We look for a crystal with a band gap of 2.2 eV within 0.1 eV among 11 crystals of space group R3. Each candidate gets its own PBE calculation in VASP. The calculations start from structures already relaxed with PBEsol.

We start from the known mean atomic mass of all candidates:

| candidate | mean atomic mass (u) |
|---|---|
| MgTiCdSnO6 | 40 |
| Ir3RuSn4 | 144 |
| CrIr3Si4 | 93 |
| CdPO3 | 38 |
| AlIn3O6 | 47 |
| ScGaIn2O6 | 44 |
| Sc2GaInO6 | 37 |
| BaCe2SnO6 | 63 |
| AlGa2InSe6 | 76 |
| CrRu3Si4 | 58 |
| Sc2TiBiO6 | 44 |

Among crystals of space group R3, a higher mean atomic mass mostly goes with a smaller band gap, according to earlier results. This guides our choice of candidates. The first candidate is Sc2TiBiO6, and its band gap comes out as 0.2 eV. We need a lower mean atomic mass and take CdPO3, with 38 u. It returns 1.4 eV. The result falls short of the target. Next comes Sc2GaInO6, whose mean atomic mass is lower at 37 u, and it yields 3.8 eV. To meet the target of 2.2 eV, the wanted crystal should have a mean atomic mass between 37 u and 38 u, as the rule and the results so far indicate. No candidate that remains untried lies there. The search ends with CdPO3 nearest, at 1.4 eV.